The question is which of 16 crystals of space group R3m has a band gap of 1.5 eV, to within 0.1 eV. To answer it, we calculate the band gap candidate by candidate, using HSE06 in VASP. Keep in mind that the structures were first relaxed with PBE+D3(BJ), and only then were the values calculated with another method.

For every candidate, the mean atomic mass is known in advance:

| candidate | mean atomic mass (u) |
|---|---|
| MoTeS | 85.2 |
| Be2PI | 44.0 |
| InBiPCl | 97.6 |
| WS2 | 82.7 |
| Zn2AsI | 83.1 |
| MoAsF | 63.3 |
| InSbTe2S | 104.8 |
| Bi2Te2Se | 150.4 |
| MoTeSe | 100.8 |
| Zn2NCl | 45.1 |
| MoSe2 | 84.6 |
| BiSbS3 | 85.4 |
| Cd2AsI | 106.7 |
| SbAsTeSe2 | 96.4 |
| Al2SeS | 41.2 |
| ZnPbTeSe | 119.8 |

We can use a trend seen in earlier results for crystals of space group R3m. Those with a higher mean atomic mass mostly have a smaller band gap, which tells us where to look.

Our first candidate, Bi2Te2Se, gives 0.7 eV.

The value is below the target. We move to a lower mean atomic mass and pick Cd2AsI, with 106.7 u, which gives 0.5 eV.

The result for Cd2AsI moved away from the target, against the rule of thumb. So the mean atomic mass does not decide everything here, and we carry on with the search. Since the result is too low, the next candidate should have a lower mean atomic mass. We take MoAsF (63.3 u) and get 1.9 eV.

Following a straight line through the two latest results, we want a mean atomic mass near 75.7 u. WS2, with 82.7 u, is the closest one left. It gives 1.5 eV.

This is the one we were after, with the target of 1.5 eV met, and the search ends after four runs.